### Dependence of the density of Cd2HgF6 (P-3m1) on biaxial strain in the (0001) plane

A target density of 7.281 g/cm³ for Cd2HgF6 (P-3m1), within 0.010 g/cm³, is approached by varying the biaxial strain in the (0001) plane, with each run computed using r2SCAN in VASP. No settings other than -3, -1.5, 0, +1.5 and +3 % were available for the calculations.

The search is started at 0 %, where 7.348 g/cm³ is obtained.
The value obtained so far was too high. Since stretching a crystal usually lowers its density, the search was moved to +1.5 %, where 7.276 g/cm³ was obtained.
The tolerance is therefore satisfied, and the search was completed after two runs.